**Screening crystals of space group P3m1 that contain carbon by density**

This entry searches 11 crystals of space group P3m1 that contain carbon for one whose density is 13.0 g/cm³ to within 0.3 g/cm³. Candidates are calculated one after another with PBEsol, using the unnamed plane-wave code.

The following table lists the candidates with the mean atomic mass of each, taken as known.

```
candidate	mean atomic mass (u)
Si3SnC4	31.38
GeSn2C5	46.26
SiGe6C	59.48
Hf6Ge7Pb2C	125.36
RuMoSiC	59.28
VMoSiC	46.75
Zr3Ta3Al2C4	76.54
TaWSiC	101.22
Hf3Ta3Al2C4	98.36
Ta3NbC2	109.96
Ti3Ta3Al2C4	65.70
```

The choice is guided by earlier results for crystals of space group P3m1 that contain carbon, in which the mean atomic mass and the density mostly rise together.

The crystal GeSn2C5 comes first, and its density turns out to be 6.1 g/cm³. Since the result lies below the target, the next candidate should have a higher mean atomic mass. The crystal Ta3NbC2, with 109.96 u, gives 13.4 g/cm³. Following a straight line through the last two results, the target should lie at a mean atomic mass of about 106.47 u. The nearest candidate still available is TaWSiC, with 101.22 u, and it gives 13.0 g/cm³. The value is close enough to the target of 13.0 g/cm³, so the search ends with this crystal.